**Finding the strain along [110] under uniaxial stress that gives TaAl3 (I4/mmm) a chosen volume per atom**

The volume per atom of TaAl3 (I4/mmm) is to be brought to 15.25 Å³, within 0.02 Å³, by varying the strain along [110] under uniaxial stress. Each run is an LDA calculation in SIESTA. Runs are possible only at the following settings: -2, -1, 0, +1 and +2 %.

Starting at +2 %, the result is 15.36 Å³. The result so far is too high. As stretching a crystal usually gives it more volume, the search moves to 0 %, which yields 15.14 Å³. The last two runs give a linear estimate of about +1.0 %. At +1 %, the nearest available setting, the result is 15.25 Å³. This matches the target of 15.25 Å³ within the tolerance, so the search ends after three runs.